### ZnO (zinc blende): setting the maximum zone-centre phonon frequency without LO shift by means of the biaxial strain in the (111) plane

Which biaxial strain in the (111) plane brings the maximum zone-centre phonon frequency without LO shift of ZnO (zinc blende) to 345 cm⁻¹, within 2 cm⁻¹, was established by successive PBE calculations with ABINIT. Only the settings -2, -1, 0, +1 and +2 % can be examined, as the runs are restricted to these values.

A first run at +1 % produces 352 cm⁻¹.

Since the value exceeds the target and one run gives no indication of direction, the next calculation is placed at 0 %, yielding 359 cm⁻¹.

A linear estimate based on the two most recent runs places the target near +2.0 %, so the next calculation is made at +2 %, the closest available setting. It yields 346 cm⁻¹.

This lies within the tolerance, and the search ended there.